For Te (P3_121), we vary the pressure until the elastic constant C33 matches 71.48 GPa within 1.00 GPa. All runs use r2SCAN in VASP. The available settings are limited to 0, 0.5, 1, 1.5 and 2 GPa.

The search begins at 0 GPa, which gives 60.39 GPa. The result at the extreme setting lies below the target, which leaves settings on a single side. Of these, 1 GPa is the next to run, and it returns 74.24 GPa.

The runs at 0 GPa and 1 GPa fall on either side of the target. We choose 0.5 GPa, between them, and find 67.61 GPa. The target of 71.48 GPa falls between the results of the adjacent settings 0.5 GPa and 1 GPa. Both miss the tolerance, so the search finds no suitable setting. The best of the two is 1 GPa, which gives 74.24 GPa, and a straight line between the results meets the target at about 0.79 GPa.

The table that follows gives each run described above, in chronological order.

| pressure (GPa) | C33 (GPa) |
|---|---|
| 0 | 60.39 |
| 1 | 74.24 |
| 0.5 | 67.61 |